### Searching crystals of space group Pmc2_1 that contain sulfur for a target minimum direct gap

This search goes through 9 crystals of space group Pmc2_1 that contain sulfur one at a time, calculating the minimum direct gap with PBEsol in VASP 6.6.1, until one reaches 3.296 eV within 0.090 eV.

The volume per atom of each candidate is already known from earlier calculations:

| candidate | volume per atom (Å³) |
|---|---|
| Cd2SeS | 26.477 |
| ZnCdSeS | 23.445 |
| GePbSeS | 23.474 |
| Zn2SeS | 20.782 |
| ZnBeS2 | 16.577 |
| AgHS | 16.448 |
| LiHS | 15.179 |
| NaHS | 21.626 |
| KHS | 30.672 |

The choice is guided by earlier results for crystals of space group Pmc2_1 that contain sulfur: in these, a larger volume per atom usually comes with a smaller minimum direct gap.

1. For ZnCdSeS, the first candidate, the minimum direct gap is 0.951 eV.
2. Since the value falls short, we chose LiHS, with a smaller volume per atom of 15.179 Å³, and obtained 3.314 eV.

This crystal matches the target of 3.296 eV, and the search stops.